I have 15 phosphorus-doped crystals to choose from and want one with a substitution energy of 2.2 eV, within 0.3 eV. The substitution energy is calculated with PBE in VASP 6.6.1, candidate by candidate. The table shows the change in volume per atom of the candidates, taken from earlier calculations.

| candidate | crystal structure | defect | change in volume (%) |
|---|---|---|---|
| AlSb | zinc blende | P-doped, cell of 32 atoms | -2.30 |
| AlN | wurtzite | P-doped, cell of 36 atoms | 4.14 |
| MgZn2SeS2 | P3m1 | P-doped, +1.5% biaxial strain in the (0001) plane, cell of 24 atoms | -0.01 |
| Si3Ge | Pm | P-doped, cell of 24 atoms | -0.70 |
| Cd2SeS | P3m1 | P-doped, cell of 36 atoms | -0.01 |
| Si | diamond | P-doped, cell of 32 atoms | -0.86 |
| MgO | I4/mmm | P-doped, −1.2% biaxial strain in the (001) plane, cell of 32 atoms | 4.35 |
| Si9Ge | Cm | P-doped, cell of 30 atoms | -0.89 |
| Si3Sn2C5 | P3m1 | P-doped, cell of 30 atoms | 3.66 |
| ScTa2AlO8 | Imm2 | P-doped, cell of 36 atoms | 3.03 |
| Al5GaAs6 | Pmm2 | P-doped, cell of 24 atoms | -1.04 |
| NbSi3C4 | P3m1 | P-doped, cell of 32 atoms | 3.26 |
| Li3LaSeC | P3m1 | P-doped, cell of 24 atoms | -1.06 |
| AlAs | zinc blende | P-doped, cell of 32 atoms | -0.77 |
| Si5GeC4 | Cm | P-doped, cell of 30 atoms | -0.49 |

I choose the next candidate using a trend from earlier results: in phosphorus-doped crystals, a larger change in volume per atom mostly comes with a higher substitution energy.

The first candidate is P-doped AlSb. Its substitution energy comes out as -0.6 eV.

Since the value is too low, I choose a crystal with a larger change in volume per atom, namely P-doped Si5GeC4 at -0.49 %. Its result is 1.5 eV.

That is too low, so I turn to a crystal with a larger change in volume per atom: P-doped MgZn2SeS2, whose change in volume per atom is -0.01 %. It gives 2.0 eV.

This is the crystal I was looking for, so the search ends here.